Among 13 crystals that contain potassium, a crystal with a formation energy of -0.872 eV/atom within 0.090 eV/atom is sought. The candidates are calculated one after another with PBE in Quantum ESPRESSO. For each candidate, the volume per atom obtained in earlier calculations is given in the table below.

| candidate | structure | volume per atom (Å³) |
|---|---|---|
| KTlBr2 | P-3m1 | 38.18 |
| RbKCd2F6 | Fm-3m | 18.02 |
| KCoO4 | I4_1/a | 16.86 |
| K2ZrAlBO6 | R3m | 14.55 |
| KCl | CsCl type | 27.90 |
| KLaTi2O6 | P4/mmm | 12.17 |
| KLaHf2O6 | Fm-3m | 14.19 |
| K2TaAgS4 | Fddd | 29.16 |
| K2InAuI6 | P4/mmm | 42.11 |
| K6CdCl8 | Fm-3m | 33.24 |
| KScTeS | R3m | 27.76 |
| KNiO2 | I-42d | 15.32 |
| KLuTeS | R3m | 29.51 |

Earlier results for crystals that contain potassium show that those with a larger volume per atom mostly have a higher formation energy. This trend was used to guide the choice of candidates.

The first candidate is K6CdCl8, for which a formation energy of -1.836 eV/atom is obtained. The result lies below the target. Accordingly, K2InAuI6, whose volume per atom of 42.11 Å³ is larger, is calculated next and gives -0.842 eV/atom. This crystal meets the target within the tolerance and is thus the one being looked for.